# Finding the biaxial strain in the (001) plane that gives Nb2RuWO8 (Cmm2) a chosen mean nearest-neighbour distance

We want the mean nearest-neighbour distance of Nb2RuWO8 (Cmm2) to come to 2.011 Å, give or take 0.001 Å, by changing the biaxial strain in the (001) plane. Each run is a calculation with PET-OMat-S in UPET. Only the following settings are available for runs: -1, 0, +1 and +2 %.

We begin at 0 % and obtain 2.019 Å. Here stretching a crystal usually moves its atoms apart. With the value so far too high, that places the next run at -1 %, and the result there is 2.011 Å. That is within the tolerance, and the search is complete.